Finding a crystal with a chosen formation energy among crystals that contain indium

We want to find, among 11 crystals that contain indium, a crystal with a formation energy of −0.64 eV/atom, allowing 0.10 eV/atom either way. The formation energy is calculated one candidate after another with SevenNet-0+D3(BJ) in SevenNet.

The table below gives the mean atomic mass of each candidate, which is known in advance.

```
candidate           structure  mean atomic mass (u)
LaInO3                   Imma                 60.35
Sr2TaInO6                C2/m                 56.70
GaInS2                 P6_3mc                 62.17
In2Sb2Te5Se               R3m                119.01
LaInO3       cubic perovskite                 60.35
Ga3InAs4                   Cm                 77.96
Sc5InN6                  C2/m                 35.30
In2Si2O7                Fd-3m                 36.16
AlInSi2O7                C2/m                 28.18
In2SbAs                  Pmm2                106.58
MgIn2O4                  Imma                 45.42
```

Among crystals that contain indium, earlier results show that a higher mean atomic mass mostly goes with a higher formation energy. This trend helps us decide which candidate to try next.

First we calculate AlInSi2O7 and obtain a formation energy of −2.65 eV/atom. The value lies below the target, so the next candidate should have a higher mean atomic mass. We take Ga3InAs4, with 77.96 u, and obtain −0.26 eV/atom. Joining the last two results by a straight line, we expect the target near a mean atomic mass of 70.05 u. The closest remaining candidate is GaInS2, at 62.17 u, which yields −0.64 eV/atom. This time we obtain −0.64 eV/atom for GaInS2, which meets the target after three runs.